The search covers 15 crystals of space group C2. Target: a longitudinal speed of sound of 3.7 km/s, within 0.1 km/s. Each candidate is calculated in turn, with PET-MAD-S 1.6 in UPET 0.3.1. The table lists the volume per atom for each candidate. The values come from earlier calculations.

\begin{tabular}{lr}
\hline
candidate & volume per atom (Å³) \\
\hline
ZnCdCu4Ge2Te8 & 28.01 \\
Ta4RuOs3 & 15.98 \\
In2Ag2TeS3 & 26.59 \\
HfTiN2 & 10.67 \\
Cd2Ge2AsP3 & 23.14 \\
Cd2Sn2AsP3 & 26.19 \\
ZrTaSi2Ge2 & 16.15 \\
Mg10TlCd & 22.41 \\
Cd2Si2AsP3 & 21.88 \\
Mg2Ag4GeSnSe8 & 26.59 \\
Ta4Ru3Os & 15.91 \\
Zn2Ga3InTe8 & 31.45 \\
Ge3SnF8 & 16.69 \\
Ge2Se3S & 27.10 \\
Ga3In2As2N3 & 16.97 \\
\hline
\end{tabular}

For crystals of space group C2, volume per atom and longitudinal speed of sound tend to move in opposite directions. Earlier results show a larger volume per atom mostly paired with a lower longitudinal speed of sound. This steers the choice.

1. The search starts with Ta4Ru3Os. The result is 4.6 km/s.
2. The result is too high. Next is Cd2Si2AsP3, with a larger volume per atom (21.88 Å³). It gives 5.4 km/s.
3. Cd2Si2AsP3 breaks the rule of thumb. Its result lies further from the target. So the volume per atom is not all that counts. Since the value exceeds the target, the next candidate should have a larger volume per atom. I chose ZnCdCu4Ge2Te8 (28.01 Å³) and obtained 3.6 km/s.

This is the crystal sought. The search ends after three runs.